Question: for which biaxial strain in the (0001) plane is the band gap of WMoSeS3 (P3m1) equal to 0.79 eV, within 0.01 eV? I settle it with calculations at the LDA level in PySCF. I did not relax the structures again, as this had been done beforehand with PBE+D3(BJ). I can only carry out calculations at -4.5, -3, -1.5 and 0 % and at no other setting.

At 0 % I obtain 0.66 eV.

I began with the setting at the end of the range. The value there is too low, so the remaining candidates all lie on one side, and I continue with -1.5 %, which gives 0.70 eV.

From the last two points, a straight line gives roughly -4.9 %. The closest setting I can use is -4.5 %, and it gives 0.81 eV.

I choose -3 %, which lies between -4.5 % and -1.5 %, because the target lies between their results. This gives 0.75 eV.

Between the neighbouring settings -4.5 % and -3 % the result passes the target of 0.79 eV, but neither comes close enough. The nearest is -4.5 % at 0.81 eV. Interpolating linearly, I estimate the target would be reached at about -4.0 %.